### Fermi velocity of Ni2CuSn (F-43m) as a function of pressure

For Ni2CuSn (F-43m), the pressure that gives a Fermi velocity of 6.14 ×10⁵ m/s within 0.01 ×10⁵ m/s is determined with PBEsol, using SIESTA 5.4.2. No settings other than 0, 2, 4, 6 and 8 GPa can be used for runs.

A value of 6.07 ×10⁵ m/s results from the initial run at 0 GPa. 4 GPa was chosen next and gave 6.21 ×10⁵ m/s. It was selected because the first run, made at an extreme setting, gave a value that was too low, which leaves only the settings on one side.

A straight line through the last two runs reaches the target at about 2.0 GPa. The nearest available setting, 2 GPa, gives 6.14 ×10⁵ m/s. With this, 6.14 ×10⁵ m/s is reached within the tolerance, and no further setting is tried.